Which pressure gives BaTiO3 (cubic perovskite) a change in volume per atom of -3.9 %, within 0.3 %? Runs with r2SCAN in GPAW 26.7.0 settle the question. Calculations are available only at the following settings: 4, 8, 12 and 16 GPa.

At 12 GPa, the first run yields -5.7 %. The result lies below the target, and one run cannot show which way to move. The run at 16 GPa gives -7.2 %. The last two runs, joined by a straight line, meet the target at about 7.2 GPa. The run at 8 GPa, the nearest available, gives -4.0 %. This is within the tolerance, which ends the search after three runs.